Here the goal is a formation energy of -2.666 eV/atom, to within 0.100 eV/atom, among 13 crystals of space group P-4m2. I did the calculations one by one with PBE in CP2K. Earlier calculations give the mean nearest-neighbour distance of each candidate, listed in the table below.

```
candidate     mean nearest-neighbour distance (Å)
RbCaScN2                                   2.4879
HfSnO4                                     2.0509
Cs2Pb2Br3Cl3                               3.1703
HfVO4                                      1.9717
Pb3C                                       2.5968
CsK3Ta2Cl12                                2.6764
ZrHf3O8                                    2.0612
CuAgH2O2                                   1.4330
GaAlSb2                                    2.7002
TiSnO4                                     1.9747
Zr2NbSiO8                                  1.9893
GaInAs2                                    2.5614
ZrSnO4                                     2.0690
```

Earlier results for crystals of space group P-4m2 suggest that the formation energy is mostly higher when the mean nearest-neighbour distance is larger. That guided my choice.

First I calculated RbCaScN2 and got -0.602 eV/atom. Since the value is too high, the next choice is HfVO4, whose mean nearest-neighbour distance is smaller at 1.9717 Å. The result is -2.784 eV/atom. Fitting a straight line to the last two results, the target should be at a mean nearest-neighbour distance of roughly 1.9996 Å. The closest remaining candidate is Zr2NbSiO8 (1.9893 Å), which gives -2.653 eV/atom. So this is the crystal I was looking for.